We want the volume per atom of AlInAsP (P3m1) to come to 24.2 Å³, give or take 0.1 Å³, by changing the biaxial strain in the (0001) plane. Each run is a calculation with PBE in GPAW. Only the following settings are available for runs: -2.4, -1.6, -0.8 and 0 %.

At 0 %, the starting point, the result is 24.8 Å³.

The value so far is too high. Since stretching a crystal usually gives it more volume, the next setting should be -1.6 %. The run at -1.6 % gives 24.2 Å³. That is within the tolerance, and the search is complete.